For HgSe (P3_221), the pressure is varied until the minimum direct gap comes within 0.01 eV of 1.09 eV. All runs use r2SCAN+D3(BJ) in VASP. Calculations can be run at 0, 0.5, 1 and 2 GPa and at no other settings.

The first run, at 2 GPa, gives 0.91 eV. The first run sat at the edge of the available settings. It came out too low. Settings on only one side are left to try. The run with 1 GPa gives 0.98 eV. A linear estimate from the last two runs puts the target near -0.57 GPa. The run is made at 0 GPa, the closest available setting. The result is 1.09 eV. The search ends here, after three runs. The result is within the tolerance.